The question here is which pressure brings the minimum direct gap of GaPO4 (P3_121) to 7.17 eV, within 0.04 eV. I ran HSEsol in VASP to find it. Before these calculations I relaxed the structures with LDA. The available runs cover 0, 4, 8 and 16 GPa and nothing in between.

I start at 0 GPa and get 6.85 eV.

My first run used a setting at one end of the available range, and the value came out too low. That left only the settings on one side. I ran 4 GPa next, and it gave 6.98 eV.

By a linear estimate from the last two runs, the target lies near 9.8 GPa. I run the closest available setting, 8 GPa, and get 7.09 eV.

That moved toward the target without reaching it. Next is 16 GPa, further on, which gives 7.29 eV.

I found no setting that works. 8 GPa and 16 GPa are neighbouring settings, and the target of 7.17 eV lies between their results, but neither result is within the tolerance. The closer one is 8 GPa, at 7.09 eV. A straight line between the two results reaches the target at about 11.2 GPa.